Aim: find the biaxial strain in the (001) plane at which MgZn3O4 (Cc) has a mean nearest-neighbour distance of 1.940 Å, within 0.001 Å. Calculations with LDA in SIESTA. The calculations can be done at -3, -2, -1 and 0 % and at no other settings.

Initial setting -3 %. Result: 1.931 Å. Value too low at this point. Because stretching a crystal usually moves its atoms apart, the correction points toward -1 %. Run at -1 %: 1.940 Å. The target was 1.940 Å, and this result is within tolerance. Done.